This search finds the biaxial strain in the (001) plane that gives ZrTiSi2Ge2 (F222) an in-plane stress of -1.672 GPa, within 0.300 GPa. Each run is a PET-OMat-S calculation in UPET. Calculations are available only at -1.5, -0.75, +0.75 and +1.5 %.

Run one, at +1.5 %: 3.209 GPa. So far the result is too high. Because more stretching needs more tensile stress, the search moves to -0.75 %. The result there is -1.829 GPa. The result lies close enough to -1.672 GPa, within the tolerance, and the search is complete.